Finding the thickness of a film with (001) faces that gives TiSi (Pnma) a set density of states near the Fermi level

We look for the thickness of a film with (001) faces that brings the density of states near the Fermi level of TiSi (Pnma) to 0.775 states/eV per atom, to within 0.030 states/eV per atom, with r2SCAN calculations run in VASP. The calculations use structures relaxed previously with PBEsol. Runs can be done only at 5, 9.9, 14.9 and 19.9 Å.

Starting point: 19.9 Å, giving 0.546 states/eV per atom. Since the first run, at an extreme setting, came out too low, the search can only move in one direction. 9.9 Å is next and yields 0.767 states/eV per atom. The result is close enough to 0.775 states/eV per atom, and the search ends here.